We look for the biaxial strain in the (0001) plane that gives Co2Ni2Cu (R-3m) a density of 9.204 g/cm³, within 0.040 g/cm³, using EAM calculations in LAMMPS 22 Jul 2025. The settings that can be run are -3, -1.5, 0, +1.5 and +3 %, and nothing in between.

Starting at 0 %, the result is 8.890 g/cm³. So far the result is too low, and it is known that stretching a crystal usually lowers its density. The search therefore continues with −1.5 % and obtains 9.082 g/cm³. From a linear estimate based on the last two runs, the target lies near −2.5 %. The closest setting we can use is −3 %, giving 9.282 g/cm³. Since 9.204 g/cm³ lies between the results for the adjacent settings −3 % and −1.5 %, and neither is within the tolerance, no available setting fits. The best we can report is −3 %, giving 9.282 g/cm³. Linear interpolation between the two suggests about −2.4 %.